**Finding the biaxial strain in the (0001) plane that gives Si5Ge3Sn2 (R3m) a target mean nearest-neighbour distance**

For Si5Ge3Sn2 (R3m), which biaxial strain in the (0001) plane brings the mean nearest-neighbour distance to 2.4712 Å, within 0.0008 Å? Each trial is a GFN1-xTB calculation in tblite. The available settings are -0.75, 0, +0.75 and +1.5 %. There are no runs at any other setting.

Starting point: 0 %, which gives 2.4655 Å.

The value so far is too low. Since stretching a crystal usually moves its atoms apart, the next setting to try is +1.5 %, on the side that this points to. It gives 2.4733 Å.

Draw a straight line through the last two points: it hits the target near +1.10 %. We take +0.75 %, the closest setting, and get 2.4693 Å.

+0.75 % and +1.5 % are neighbouring settings, and the target of 2.4712 Å lies between their results. Neither result is within the tolerance, so no setting qualifies. The closest is +0.75 %, at 2.4693 Å. A straight line between the two results reaches 2.4712 Å at about +1.11 %.